At which biaxial strain in the (0001) plane does the band gap of WS2 (P6_3/mmc) come to 1.349 eV, within 0.006 eV? This was determined from G0W0@LDA calculations in ABINIT. Each structure had been relaxed with PBE+D3(BJ) before the present calculations. Within this study, runs can be made at -2.4, -1.2, 0, +1.2 and +2.4 % and at no other setting.

The first run, at 0 %, gives 1.363 eV. The value exceeds the target, and with a single run the direction is unknown. At +2.4 %, a second calculation gives 1.233 eV. The target lies between the results at 0 % and +2.4 %, so +1.2 % was tried next. It gives 1.347 eV. No further settings were tried, as this value falls within the tolerance. The search thus required three runs.

In the following table, the runs are collected in the order in which they were carried out.

```
strain (%)	band gap (eV)
0	1.363
2.4	1.233
1.2	1.347
```